# Required biaxial strain in the (010) plane for a target volume per atom in In3SbAs2 (Cm)

Task: find the biaxial strain in the (010) plane at which the volume per atom of In3SbAs2 (Cm) reaches 30.332 Å³, within 0.060 Å³. Calculations use LDA in CP2K. Runs are possible at 0, +0.75, +1.5 and +2.25 % only.

The first run is at 0 %. It gives 29.594 Å³. The last result was too low. The next step follows because stretching a crystal usually gives it more volume. It is +1.5 %, which gives 30.185 Å³. Right direction, too small a step. We go on to +2.25 %. Result: 30.492 Å³. The search ends without a match. +1.5 % and +2.25 % are neighbours, and their results bracket 30.332 Å³. Both miss the tolerance. The closest is +1.5 % at 30.185 Å³. Linear interpolation puts the target near +1.86 %.

All runs are listed below in the order they were made.

| strain (%) | volume per atom (Å³) |
|---|---|
| 0 | 29.594 |
| 1.5 | 30.185 |
| 2.25 | 30.492 |